The aim is to find, among 15 crystals that contain ruthenium, one with a transverse speed of sound of 4.752 km/s, within 0.050 km/s. Candidates are calculated one after another with LDA in VASP.

The mean nearest-neighbour distance of each candidate is known from earlier calculations:

| candidate | mean nearest-neighbour distance (Å) |
|---|---|
| Al2CoRu (P4/mmm) | 2.49 |
| FeRuS4 (P2/m) | 2.22 |
| FeRuSe4 (P2/m) | 2.35 |
| TiRu (CsCl type) | 2.62 |
| FeCoRuSi (F-43m) | 2.45 |
| NiRuSi2 (P2_1) | 2.35 |
| VRu (CsCl type) | 2.56 |
| AlRu (P2_13) | 2.43 |
| TiNbRu2 (Heusler) | 2.66 |
| RuSi (CsCl type) | 2.51 |
| RuAs2 (Pnnm) | 2.42 |
| NbCoRuMo (Pmmm) | 2.65 |
| RhRu3N (Pm-3m) | 2.13 |
| IrRu (P4/mmm) | 2.67 |
| Ga2NiRu (P4/mmm) | 2.51 |

In crystals that contain ruthenium, as earlier results show, the transverse speed of sound mostly falls as the mean nearest-neighbour distance rises: a larger mean nearest-neighbour distance goes with a lower transverse speed of sound. This guides the search.

For a start, TiRu is taken. Its transverse speed of sound is 3.633 km/s. The value lies below the target, so the next candidate needs a smaller mean nearest-neighbour distance. FeRuS4, with 2.22 Å, gives 4.731 km/s. That settles it: this is the crystal that was looked for.